Step by step: choosing the share of Si replaced by Ti for a wanted mean nearest-neighbour distance in SiC (zinc blende)

The task was to find the share of Si replaced by Ti that brought the mean nearest-neighbour distance of SiC (zinc blende) to 1.963 Å, within 0.007 Å. Each run was a PBEsol calculation done in SIESTA. We restricted ourselves to 0, 25, 50, 75 and 100 %, because no calculations could be carried out at any other setting.

The first run, at 0 %, gave 1.896 Å.

We had started at one end of the range, and the result there was already too low. Because no setting lay further out on that side, the search could only continue in the other direction. The next run used 50 % and returned 1.948 Å.

A linear estimate from the last two runs put the target near 64 %. We used 75 %, the closest setting we could take, and obtained 1.967 Å.

That result fell within the tolerance of the target, and we ended the search after three runs.